Biaxial strain in the (10-10) plane as a handle on the density of AlNi2Ag (P3m1)

Task: find the biaxial strain in the (10-10) plane at which the density of AlNi2Ag (P3m1) reaches 7.92 g/cm³, within 0.01 g/cm³. Each trial is a MACE-MPA-0 calculation in MACE. Keep in mind that calculations are possible at -3.6, -2.4, -1.2 and 0 % only.

At 0 %, the first run gives 7.67 g/cm³.

So far the result is too low, and it is known that stretching a crystal usually lowers its density. The search therefore continues with -2.4 % and obtains 7.84 g/cm³.

Drawing a straight line through the last two results gives an estimate of about -3.5 %. We run at -3.6 %, the nearest available setting, and get 7.92 g/cm³.

Since this is within the tolerance, no further runs are needed. In total the search took three runs.